We search 9 crystals that contain titanium for a maximum zone-centre phonon frequency without LO shift of 299 cm⁻¹, with a tolerance of 20 cm⁻¹. Candidates are calculated one by one using PBE in CP2K. The table below lists the volume per atom of each candidate from earlier calculations.

| candidate | structure | volume per atom (Å³) |
|---|---|---|
| TiTaAlW | F-43m | 16.42 |
| Sr2TiO4 | I4/mmm | 14.07 |
| TiRe | Cmmm | 15.24 |
| HfTiSi2Ge2 | F222 | 16.31 |
| TiGeO4 | Cmmm | 10.35 |
| TiSnSe4 | I-4m2 | 29.06 |
| ZrTiPb2O6 | Pmm2 | 14.42 |
| Ba2TiTaO6 | Fm-3m | 13.64 |
| TiMo3 | Pm-3n | 16.14 |

Within crystals that contain titanium, earlier results show that the maximum zone-centre phonon frequency without LO shift is mostly lower when the volume per atom is larger. Candidates are chosen with this in mind. The search begins with HfTiSi2Ge2, which gives 322 cm⁻¹. We need a lower value and therefore a larger volume per atom. The next candidate, TiTaAlW (16.42 Å³), yields 312 cm⁻¹. This crystal meets the target of 299 cm⁻¹, and the search stops here.